Finding the biaxial strain in the (001) plane at which ZrHfO4 (Pc) reaches the wanted density

At what biaxial strain in the (001) plane does ZrHfO4 (Pc) reach a density of 8.425 g/cm³, to within 0.020 g/cm³? I run r2SCAN calculations in VASP to answer that. I can run the calculations at -1.6, -0.8, 0, +0.8 and +1.6 % and at no other settings.

At 0 %, the first run comes out at 8.254 g/cm³. The value so far is too low. Since stretching a crystal usually lowers its density, I move to -0.8 %, which gives 8.342 g/cm³. Drawing a straight line through the last two results, I expect the target near -1.55 %. I run the nearest available setting, -1.6 %, and get 8.432 g/cm³. This meets the target 8.425 g/cm³ within the tolerance, so no further runs are needed.

I put all the runs described so far into the following table, in the order I made them.

| strain (%) | density (g/cm³) |
|---|---|
| 0 | 8.254 |
| -0.8 | 8.342 |
| -1.6 | 8.432 |